Target for this search: an ionisation energy of 5.68 eV, within 0.04 eV, among 12 films that contain zinc. Candidates are calculated in turn with PBEsol in VASP. Listed here is band gap for the candidates, as found in earlier calculations.

| candidate | crystal structure | film | band gap (eV) |
|---|---|---|---|
| Zn2CuGeO4(110) | – | 8 Å, Ge at the surface | 0.4 |
| ZnGa2S4(101) | – | 9 Å, S at the surface | 2.1 |
| Mg3ZnCd2Te6(010) | Cm | 13.6 Å | 1.8 |
| MgZnO2(010) | Pmmn | 8.5 Å | 2.2 |
| MgZn4S5(100) | I-4 | 4.3 Å | 2.2 |
| MgZn2CdO4(11-20) | P3m1 | 6.6 Å | 1.3 |
| Mg2Zn3Se2S3(11-20) | R3m | 7.9 Å | 2.6 |
| MgZn3O4(010) | Cm | 4.9 Å | 1.9 |
| Mg3Zn2HgO6(100) | C2 | 9.8 Å | 1.3 |
| Zn3Cd2S5(11-20) | R3m | 7.8 Å | 2.2 |
| Mg4ZnO5(100) | C2/m | 17.2 Å | 0.2 |
| ZnGeN2(11-20) | R3m | 6.4 Å | 0.8 |

Among films that contain zinc, a larger band gap has mostly gone with a higher ionisation energy in earlier results, and the choice here follows this. Starting with Zn2CuGeO4(110), the calculation gives 5.22 eV. The value lies below the target. A candidate with a larger band gap is needed. ZnGeN2(11-20), at 0.8 eV, gives 5.65 eV. The search is complete after two runs, since this crystal meets the target.